At which biaxial strain in the (001) plane does the volume per atom of CdO (rock salt) come to 13.70 Å³, within 0.03 Å³? We determine this with PET-OMat-S in UPET. Calculations are possible at -2, -1, 0, +1 and +2 % and at no intermediate or further settings.

A first calculation at +2 % gives 13.95 Å³. The current result is too high. It is known that stretching a crystal usually gives it more volume. The search accordingly steps to 0 %, where the value becomes 13.69 Å³. The result meets the target within the tolerance, and the search stops after two runs.